The question here is at which biaxial strain in the (0001) plane the volume per atom of SiC (P6_3mc) reaches 11.19 Å³, within 0.06 Å³. We answer it with PET-OMat-S calculations in UPET. Only the following settings are available for runs: 0, +1.5, +3 and +4.5 %.

The first run, at +1.5 %, gives 10.78 Å³. We know that stretching a crystal usually gives it more volume. With the current value too low, the workflow steps to +4.5 % and obtains 11.38 Å³. Drawing a straight line through the last two points puts the target near +3.5 %. We run at +3 %, the closest setting we can use, and get 11.08 Å³. The search ends without a match. The target 11.19 Å³ lies between the results for +3 % and +4.5 %, which are neighbouring settings, but neither result is within the tolerance. The closest is +3 %, with 11.08 Å³. A straight line between the two results reaches the target at about +3.5 %.